We search 15 crystals that contain aluminium for a minimum direct gap of 3.2 eV within 0.1 eV, calculating each candidate separately with AM05 in SIESTA 5.4.2. Each candidate already has a mean nearest-neighbour distance from earlier calculations. The table collects these values.

\begin{tabular}{lr}
\hline
candidate & mean nearest-neighbour distance (Å) \\
\hline
AlGa2As3 (I-4m2) & 2.471 \\
YAlN2 (P3m1) & 2.006 \\
AlB3P4 (P-43m) & 2.060 \\
AlP (wurtzite) & 2.378 \\
Ba2TaAlO6 (P4/mmm) & 2.128 \\
AlGa5N6 (P3m1) & 1.938 \\
Al3SbP2 (P3m1) & 2.425 \\
Al2GaInP4 (P-4m2) & 2.403 \\
AlIn2Sb3 (Imm2) & 2.729 \\
NbAlO4 (Pnc2) & 1.891 \\
Al6GaAs6P (Cm) & 2.447 \\
Al2SbP (P-4m2) & 2.486 \\
KAlSiO4 (P31c) & 1.840 \\
Y2ScAlO6 (P-6m2) & 2.015 \\
ScAl2In3N6 (P31m) & 1.991 \\
\hline
\end{tabular}

Among crystals that contain aluminium, a larger mean nearest-neighbour distance mostly goes with a smaller minimum direct gap, according to earlier results. The search uses this to pick candidates.

For YAlN2, the first candidate, the calculation yields 2.5 eV. That is too low, so the next candidate has a smaller mean nearest-neighbour distance: KAlSiO4, at 1.840 Å. It gives 4.6 eV. A linear estimate through the last two results gives a mean nearest-neighbour distance of about 1.951 Å for the target. AlGa5N6, at 1.938 Å, comes closest among those left and yields 2.2 eV. A linear estimate from the last two results places the target near a mean nearest-neighbour distance of 1.897 Å. The closest remaining candidate is NbAlO4, at 1.891 Å, which yields 3.2 eV. With this result inside the tolerance, the search is complete.